Among 9 crystals that contain bromine, I looked for one with a band gap of 3.15 eV (within 0.20 eV), calculating the candidates one after another with PBE+D3 in Quantum ESPRESSO. The geometries used here come from an earlier relaxation with PBE+D3(BJ).

The table below gives the mean atomic mass of each candidate, which is already available.

```json
[
  {"candidate": "CaHBr", "structure": "P4/nmm", "mean atomic mass (u)": 40.3},
  {"candidate": "SbBr3", "structure": "C2/m", "mean atomic mass (u)": 90.4},
  {"candidate": "Mg2IBr3", "structure": "P3m1", "mean atomic mass (u)": 69.2},
  {"candidate": "AuBr", "structure": "I4_1/amd", "mean atomic mass (u)": 138.4},
  {"candidate": "LaBr2", "structure": "P6_3/mmc", "mean atomic mass (u)": 99.6},
  {"candidate": "Bi2IBr", "structure": "Cm", "mean atomic mass (u)": 156.2},
  {"candidate": "Mg2BrCl3", "structure": "P3m1", "mean atomic mass (u)": 39.1},
  {"candidate": "CdHgBr4", "structure": "P-4m2", "mean atomic mass (u)": 105.4},
  {"candidate": "AgAuBr2O8", "structure": "R3m", "mean atomic mass (u)": 49.4}
]
```

In earlier results for crystals that contain bromine, those with a higher mean atomic mass have mostly had a smaller band gap, and this guides the choice here.

1. For the first candidate, Mg2BrCl3, the calculated band gap is 4.61 eV.
2. As the result lies above the target, the search continues with Mg2IBr3, where the mean atomic mass is higher at 69.2 u, and obtains 3.03 eV.

This is the crystal we were looking for, so the search stops here.